### Crystals of space group Imm2: a search by formation energy

Task: among 14 crystals of space group Imm2, find one with a formation energy of −3.245 eV/atom, within 0.070 eV/atom. Each candidate is calculated in turn with PBEsol in VASP.

The table below gives the mean nearest-neighbour distance for each candidate. The values come from earlier calculations.

| candidate | mean nearest-neighbour distance (Å) |
|---|---|
| NbBiAs2I2 | 2.7105 |
| NiPtRuSi6 | 2.3672 |
| Mg2Hg3Se5 | 2.5989 |
| MnZnCdTe3 | 2.6871 |
| VMoN2 | 2.1000 |
| AgAu3Bi4O8 | 2.0655 |
| KYCuO3 | 2.0532 |
| Co3PtRuSi10 | 2.3172 |
| Al4B4SbAsP6 | 2.1369 |
| MgCdHg3Se5 | 2.6276 |
| Cd2HgTe2Se | 2.7384 |
| ZrHfTa2NbC5 | 2.2351 |
| BaCaTi2O6 | 2.0202 |
| HfTi2CN2 | 2.1352 |

For crystals of space group Imm2, those with a larger mean nearest-neighbour distance mostly have a higher formation energy. This guides the choice. NiPtRuSi6 is calculated first. Its formation energy is −0.477 eV/atom. Above the target. The next candidate, BaCaTi2O6, has a smaller mean nearest-neighbour distance of 2.0202 Å. It gives −3.207 eV/atom. Result: BaCaTi2O6, with −3.207 eV/atom. This is close enough to −3.245 eV/atom. In total, two runs were made.